## The search for a given mean nearest-neighbour distance among crystals that contain potassium

Among 11 crystals that contain potassium, one with a mean nearest-neighbour distance of 3.205 Å within 0.060 Å is sought. Candidates are calculated one after the other with r2SCAN using GPAW.

Values of the mean atomic mass, available beforehand for every candidate, are collected in the table below.

| candidate | structure | mean atomic mass (u) |
|---|---|---|
| K2Pb3Bi | R-3m | 151 |
| K2Pb3P | R-3m | 122 |
| KW | CsCl type | 111 |
| KGa2AuTe4 | I-4 | 111 |
| K3MgCd2F9 | P-3m1 | 36 |
| K5CuSe3 | P-62m | 55 |
| CsKI2 | P-3m1 | 106 |
| KYHf2O6 | Amm2 | 58 |
| K2WO4 | C2/m | 47 |
| KN3 | P4/mmm | 20 |
| K2PtF4 | P4/mmm | 50 |

Earlier results for crystals that contain potassium show that those with a higher mean atomic mass mostly also have a larger mean nearest-neighbour distance. This tendency guides the choice of candidates here. As the first candidate, KN3 is calculated, yielding a mean nearest-neighbour distance of 1.616 Å. This value is too low, so a crystal with a higher mean atomic mass is considered next: K2Pb3P, whose mean atomic mass is 122 u. It gives 3.336 Å. This value is too high, so a crystal with a lower mean atomic mass is considered next: KW, whose mean atomic mass is 111 u. It gives 3.178 Å. The result matches the target of 3.205 Å within the tolerance, so this crystal is identified as the one sought.